### Identifying crystals of space group Imm2 with a target band gap

Using PySCF 2.15.1 at the HSE06 level, we calculate the band gap of 9 crystals of space group Imm2 one at a time until a value of 0.8 eV, within 0.1 eV, is found. The geometries used here were obtained from earlier relaxations with PBEsol. The mean atomic mass, already known for every candidate, is listed below.

\begin{tabular}{lr}
\hline
candidate & mean atomic mass (u) \\
\hline
SiGe & 50.4 \\
SiGe4Sn & 72.9 \\
Zn3TeSeS & 72.5 \\
AlIn2SbAs2 & 88.0 \\
Ga2InP3 & 57.9 \\
AlIn2SbP2 & 73.4 \\
Ga2InAs3 & 79.8 \\
AlIn2As2P & 72.9 \\
SiGe2 & 57.8 \\
\hline
\end{tabular}

For crystals of space group Imm2, earlier data suggest that the band gap is mostly smaller where the mean atomic mass is higher, which is used to direct the search.

The search starts with SiGe2, yielding 1.1 eV. The result is above the target, so Ga2InP3, with a higher mean atomic mass of 57.9 u, is calculated next and gives 2.1 eV. The result for Ga2InP3 moved away from the target, contrary to the rule of thumb, indicating that the mean atomic mass alone does not determine the outcome. The search therefore continues. With the value too high, a higher mean atomic mass is sought, and AlIn2SbAs2 (88.0 u) is selected. It returns 0.6 eV. From a linear estimate through the last two points, the target should lie at a mean atomic mass of approximately 84.0 u. We therefore calculate Ga2InAs3 (79.8 u), the nearest remaining candidate, obtaining 0.7 eV. This crystal therefore meets the criterion of 0.8 eV, and the search concludes after four runs.